At what biaxial strain in the (010) plane is the in-plane stress of Al2NiPt (P2_1) equal to 4.7 GPa, within 0.5 GPa? We settle this with PBEsol calculations in VASP. In this set of calculations, runs are possible at -1.6, -0.8, +0.8 and +1.6 % and nowhere in between.

A first run at -1.6 % comes out at -5.5 GPa.

We are too low at the moment. Recall that more stretching needs more tensile stress. Following that, we try +0.8 % next, which gives 2.5 GPa.

A straight line through the last two runs reaches the target at about +1.46 %. The nearest available setting is +1.6 %, and it gives 4.8 GPa.

This is within the tolerance, and no further runs are needed.